The task is to find which of 10 crystals of space group P-4m2 has a maximum zone-centre phonon frequency without LO shift of 632.88 cm⁻¹, within 10.00 cm⁻¹. The maximum zone-centre phonon frequency without LO shift is calculated for one candidate at a time with SevenNet-0 in SevenNet 0.13.0.

The table below collects the volume per atom of all candidates, as obtained in earlier calculations.

```
candidate      volume per atom (Å³)
RbVCuN2                        16.2
Al2SbAs                        26.5
GaInP2                         23.5
CsVCuN2                        17.0
LuTaN2F2                       11.8
KVCuN2                         15.2
Ti2Al2NiCu2Pt                  13.8
ScTaO4                         10.7
ZrHfO4                         11.5
ZrHf3Se8                       23.6
```

Among crystals of space group P-4m2, a larger volume per atom mostly goes with a lower maximum zone-centre phonon frequency without LO shift, according to earlier results. This guides the choice of candidates.

The first candidate is LuTaN2F2, with a maximum zone-centre phonon frequency without LO shift of 605.37 cm⁻¹. To raise the result, the search moves to a smaller volume per atom, choosing ScTaO4 (10.7 Å³). Its result is 668.39 cm⁻¹. A straight line through the last two results puts the target at a volume per atom of about 11.3 Å³. Of the remaining candidates, ZrHfO4 comes nearest, at 11.5 Å³, and gives 630.38 cm⁻¹. With this value inside the tolerance, the crystal is the one sought, and the workflow finishes after three runs.